Transverse speed of sound across crystals of the NiAs type: looking for a match

Goal: among 14 crystals of the NiAs type, one with a transverse speed of sound of 5.9 km/s, within 0.1 km/s. I run PET-OMat-S in UPET on the candidates one after the other. From earlier calculations I already have the mean nearest-neighbour distance of each candidate:

| candidate | mean nearest-neighbour distance (Å) |
|---|---|
| PtSb | 2.797 |
| ZrS | 2.653 |
| NiGe | 2.436 |
| ZrSe | 2.765 |
| CoRh | 2.592 |
| AgPt | 2.819 |
| TaAs | 2.636 |
| ScS | 2.633 |
| IrPb | 2.810 |
| ZnCo | 2.571 |
| MoP | 2.463 |
| SiC | 2.040 |
| AuBi | 2.933 |
| AuSn | 2.858 |

I go by a trend among crystals of the NiAs type: a larger mean nearest-neighbour distance usually comes with a lower transverse speed of sound. Candidate 1 is ZrSe. Result: 3.5 km/s. Too low. I moved to MoP, whose mean nearest-neighbour distance is smaller (2.463 Å), and got 4.2 km/s. That falls short, so I went to a smaller mean nearest-neighbour distance with SiC (2.040 Å): 5.9 km/s. This is within tolerance, so the search ends here after three runs.